## AlNi3 (Cu3Au type): which share of Ni replaced by Pt gave the maximum lasting d-shell moment we were after

The question was at which share of Ni replaced by Pt the maximum lasting d-shell moment of AlNi3 (Cu3Au type) would reach 0.15 μB, within 0.01 μB, and we answered it with PBEsol+DMFT calculations in w2dynamics. The structures we used had already been relaxed with r2SCAN, a different method from the one used here. The DMFT results are for the paramagnetic state at 600 K. Only the settings 0, 16.7, 50 and 83.3 % are admissible for the calculations.

At 83.3 %, the starting point, the calculation gave 0.45 μB. That first run, at the outermost setting, gave a value that was too high. Nothing lay past it, so we went the other way to 50 %, and the result was 0.25 μB. That step went the right way but not far enough, so we went further, to 16.7 %. It gave 0.18 μB. The linear estimate from the last two runs put the target at about 2 %, so we went to 0 %, the nearest available setting. That gave 0.15 μB. That landed within the tolerance, which ended the search.